For TeSe11 (C2), the biaxial strain in the (001) plane is varied until the minimum direct gap is within 0.02 eV of 0.55 eV. The runs use PBE+D3(BJ) in Quantum ESPRESSO. Results can be obtained for -1.2, 0, +1.2 and +2.4 %, and for no setting in between or beyond.

The initial run is at 0 %. It gives 0.37 eV.
The result lies below the target. With only one run the trend is unknown, so -1.2 % is tried next and gives 0.26 eV.
Fitting a straight line to the last two results puts the target near +2.0 %. The run is made at +2.4 %, the nearest available setting, giving 0.62 eV.
The linear estimate from the last two runs is about +1.7 %. The closest setting that can be run is +1.2 %, and it gives 0.50 eV.
The search ends without a setting inside the tolerance. Of the two neighbours +1.2 % and +2.4 %, which bracket 0.55 eV, the closer result comes from +1.2 %, with 0.50 eV. Interpolating linearly between them gives about +1.7 %.